Reaching a target transverse strain in Zr2Hf2N3 (R3m) by varying the strain along [0001] under uniaxial stress

At which strain along [0001] under uniaxial stress does the transverse strain of Zr2Hf2N3 (R3m) come to 0.417 %, within 0.040 %? This is determined here by calculations with PBEsol, carried out in VASP 6.6.1. Runs can be performed at -1.6, -0.8, +0.8 and +1.6 %, and at no settings in between.

We start at +1.6 %, where the calculation yields −0.377 %.
At this point the result is too low. It is known that a crystal that is stretched in one direction usually shrinks across it. This points the search toward +0.8 %, where the value is −0.196 %.
A linear estimate from the last two results places the target near −1.91 %, so the next run is at −1.6 %, the closest available setting. It yields 0.442 %.
The result lies within the tolerance, and the search is complete after three runs.